At what thickness of a film with (100) faces does NbSiAs (P4/nmm) reach a density of states near the Fermi level of 0.82 states/eV per atom, to within 0.02 states/eV per atom? Calculations with PBEsol in GPAW 26.7.0 answer this. Any answer must be taken from the settings that can actually be run, which are 5.2, 7, 8.7 and 10.4 Å.

The first run, at 10.4 Å, gives 0.42 states/eV per atom.

The first setting tried sits at the edge of the range, and the result was too low. Only settings on one side are left to try. 7 Å comes next and yields 0.60 states/eV per atom.

The last step went the right way but not far enough, so the next run is at 5.2 Å, further on. It gives 0.82 states/eV per atom.

This meets the target of 0.82 states/eV per atom within the tolerance, so no further runs are needed.